**Finding a target minimum direct gap among crystals that contain gallium**

It is to be determined which of 12 crystals that contain gallium reaches a minimum direct gap of 2.186 eV, with a tolerance of 0.080 eV. The calculations are run one candidate at a time in FLEUR, with revPBE. Prior to these calculations, the structures were relaxed with PBE.

The candidates are listed with their known mean atomic mass.

```
candidate  structure  mean atomic mass (u)
AlGaSbAs        Pmm2                  73.3
GaInO3           R32                  46.5
YGa2N3          Cmcm                  45.1
GaInO3           R-3                  46.5
AlGaO3           R32                  28.9
ScGaN2          P3m1                  35.7
Sc5GaN6         C2/m                  31.5
GaIn2P3         P3m1                  65.4
GaBAs2           R3m                  57.6
GaInP2         P-4m2                  61.6
GaAlSb2       Pmn2_1                  85.1
TaGaC2        P6_3mc                  68.7
```

For crystals that contain gallium, earlier results indicate that the minimum direct gap is mostly smaller when the mean atomic mass is higher. This trend was applied when selecting candidates.

A first calculation for GaIn2P3 yields 0.518 eV.

Too low a value is found, so the search moves to a lower mean atomic mass. For ScGaN2, with 35.7 u, 2.222 eV is obtained.

With this, the sought crystal is found, and no further candidates were calculated.